Finding the strain along [0001] under uniaxial stress that gives B2SbAs (R3m) the wanted minimum direct gap

Which strain along [0001] under uniaxial stress gives B2SbAs (R3m) a minimum direct gap of 2.14 eV, within 0.01 eV? Calculations with HSEsol in VASP settle this. We take the structures from an earlier relaxation with PBEsol. We pick the answer from -2, -1, 0, +1 and +2 %, because those are the only settings we can run.

Starting at -1 %, we obtain 2.20 eV.

Since the value is too high and one point gives no direction, we add a run at 0 %, which yields 2.25 eV.

A straight line through the last two runs reaches the target at about -2.2 %. The nearest available setting is -2 %, which gives 2.14 eV.

This meets the target of 2.14 eV within the tolerance, which ends the search after three runs.